Calculations at the PBEsol level in VASP are used here to find at which pressure the density of MgZnSeS (P3m1) equals 3.891 g/cm³, within 0.020 g/cm³. Runs are possible only at the following settings: 0, 1.5, 3 and 6 GPa.

Starting at 0 GPa, the calculation gives 3.709 g/cm³.

The value so far is too low. Because pressure raises the density, the next run uses 1.5 GPa, which gives 3.798 g/cm³.

A straight line through the last two runs reaches the target at about 3.1 GPa. The nearest available setting is 3 GPa, which gives 3.881 g/cm³.

Being within the tolerance, this result concludes the search.